Tuning the density of In2TeSe (P-6m2) through the biaxial strain in the (0001) plane

The question was at which biaxial strain in the (0001) plane the density of In2TeSe (P-6m2) reached 5.27 g/cm³, within 0.02 g/cm³. We answered it with r2SCAN+D3(BJ) calculations in VASP. Runs were possible only at 0, +1.5, +3 and +4.5 %.

We started at 0 %. The result was 5.52 g/cm³. The current value was too high. The next step followed from the fact that stretching a crystal usually lowers its density. We chose +1.5 %. It gave 5.41 g/cm³. A linear estimate put the target at about +3.4 %. The next run used +3 %, the nearest setting. Result: 5.33 g/cm³. A straight line through the last two runs reached the target at about +4.1 %. The nearest available setting was +4.5 %. It gave 5.23 g/cm³. The target of 5.27 g/cm³ fell between the results for +3 % and +4.5 %. These were neighbours among the settings. Neither came within the tolerance. The search found no setting. The nearest result was 5.23 g/cm³, for +4.5 %. A linear estimate put the target at about +3.9 %.